**Finding the share of Ti replaced by Ge that gives TiO2 (Fd-3m) the wanted maximum zone-centre vibration frequency**

Using PBEsol in the unnamed plane-wave code, we look for the share of Ti replaced by Ge at which the maximum zone-centre vibration frequency of TiO2 (Fd-3m) equals 1015.36 cm⁻¹ to within 4.00 cm⁻¹. Keep in mind that calculations are available only at 0, 25, 50, 75 and 100 %, so the answer has to be one of these settings.

A first run at 100 % gives 1082.31 cm⁻¹. Result of the first run, at an extreme setting: too high. Settings on one side are therefore excluded, and 50 % is run next. It gives 1027.81 cm⁻¹. Continuing in the same direction to 25 %, we find 1015.32 cm⁻¹. This is within the tolerance, so the search stops here. Interpolated between the runs we made, the setting for exactly 1015.36 cm⁻¹ is about 25.1 %.